The task is to find the strain along [010] under uniaxial stress at which the volume per atom of LaYNb2O8 (C2) reaches 13.55 Å³, within 0.01 Å³. We answer this with MACE-MPA-0 calculations in MACE. Runs can only be done at the following settings: -1.5, -1, -0.5 and 0 %.

The first run, at 0 %, gives 13.58 Å³. We know that stretching a crystal usually gives it more volume. With the current value too high, that points towards -1 %, and the run there gives 13.51 Å³. Fitting a straight line to the last two points gives about -0.43 %. The closest setting we can use is -0.5 %, with a result of 13.55 Å³. That is close enough to 13.55 Å³, and the search ends after three runs.